Which of 9 crystals of space group Pmmm that contain silicon has a density of states near the Fermi level of 0.43 states/eV per atom, within 0.01 states/eV per atom? We calculate the density of states near the Fermi level for one candidate at a time, with LAK in VASP 6.6.1.

Earlier work gives us the volume per atom for all candidates. The table collects them.

```
candidate	volume per atom (Å³)
Zr2SiGe	19.4
Ti2SiGe	15.6
Hf2SiGe	18.6
TaNbSi2	16.0
HfTaSi2	16.8
HfTi2TaSi4	15.9
TaVSi2	14.5
TiPtSi2	14.3
Ta2SiGe	16.6
```

Earlier results for crystals of space group Pmmm that contain silicon show that those with a larger volume per atom mostly have a lower density of states near the Fermi level. We use this to guide the choice.

TiPtSi2 goes first. It gives 0.52 states/eV per atom. This is too high. So we pick a crystal with a larger volume per atom: Ta2SiGe, with 16.6 Å³. It gives 0.40 states/eV per atom. The last two results give a linear estimate: a volume per atom of about 16.0 Å³. We take TaNbSi2, at 16.0 Å³, as the nearest remaining candidate. It gives 0.43 states/eV per atom. That matches the target of 0.43 states/eV per atom, and we stop here after three runs.